Using GFN1-xTB in tblite 0.8.0, we calculate the Young's modulus of 12 crystals that contain aluminium one at a time until one reaches 92.47 GPa, within 0.60 GPa.

Each candidate has already had its volume per atom calculated, and these earlier results are summarised below.

| candidate | volume per atom (Å³) |
|---|---|
| AlGa2In3P6 (Cm) | 23.9 |
| Al2Ga4As5P (Cm) | 23.0 |
| AlGaAsP (Pm) | 22.2 |
| AlIn5P6 (P-4m2) | 25.6 |
| Al8As5P3 (P2) | 21.5 |
| AlInP2 (Cm) | 23.7 |
| Al2GaP3 (P3m1) | 21.8 |
| Al5GaAs3P3 (P31m) | 21.7 |
| AlB4N5 (R3m) | 6.9 |
| Al2Ga4As5P (C222) | 22.9 |
| Al4As3P (P3m1) | 21.5 |
| Al5AsP4 (I-4m2) | 21.5 |

Earlier results for crystals that contain aluminium show that those with a larger volume per atom mostly have a lower Young's modulus, and we use this to guide the choice of the next candidate.

1. We start with AlInP2 and obtain a Young's modulus of 79.62 GPa.
2. That is too low, so the next candidate should have a smaller volume per atom: Al2Ga4As5P (Cm), with 23.0 Å³, which gives 77.17 GPa.
3. The result for Al2Ga4As5P (Cm) moved away from the target, against the rule of thumb, so the volume per atom is not all that counts. The search continues nonetheless. Since the result is below the target, we turn to a crystal with a smaller volume per atom, namely AlGaAsP (22.2 Å³). It gives 85.64 GPa.
4. As this falls short, the next choice is Al2GaP3, whose volume per atom of 21.8 Å³ is smaller, and its result is 92.11 GPa.

This crystal satisfies the target of 92.47 GPa, which ends the search.